# Finding the biaxial strain in the (0001) plane that gives MoS2 (P6_3/mmc) a target band gap

The target is a band gap of 0.74 eV for MoS2 (P6_3/mmc), with a tolerance of 0.01 eV. We vary the biaxial strain in the (0001) plane and compute each setting with PBE+D3(BJ) in GPAW. The setup permits runs at -2, -1, 0, +1 and +2 %. No intermediate or further settings enter the calculation.

We start at 0 % and obtain 0.76 eV. This is too high, and one run does not show which way to go, so we make a second run at +2 %. It gives 0.66 eV. The target lies between the results at 0 % and +2 %, so we run next at +1 %, between them. It gives 0.73 eV. With 0.73 eV at +1 %, we reach the target of 0.74 eV. We stop after three runs. Interpolating between the runs, we place exactly 0.74 eV at about +0.67 %.